For BiTeI (single layer), the biaxial strain in its plane yielding a maximum zone-centre phonon frequency without LO shift of 162.8 cm⁻¹ to within 0.6 cm⁻¹ is sought. LDA calculations with SIESTA are used for this purpose. Only the settings -0.75, 0, +0.75 and +1.5 % were accessible to the calculations.

An initial run at −0.75 % yields 166.4 cm⁻¹. The value from the first run at an extreme setting was found to be too high, which left settings on one side only. 0 % was taken next and gave 163.9 cm⁻¹. The previous step brought the value closer to the target without reaching it. Continuing to +0.75 % gives 160.9 cm⁻¹. No setting meets the tolerance. The neighbouring settings 0 % and +0.75 % give results either side of the target of 162.8 cm⁻¹, but neither lies close enough. The nearer is 0 %, with 163.9 cm⁻¹, and a straight line between the two results reaches 162.8 cm⁻¹ at about +0.27 %.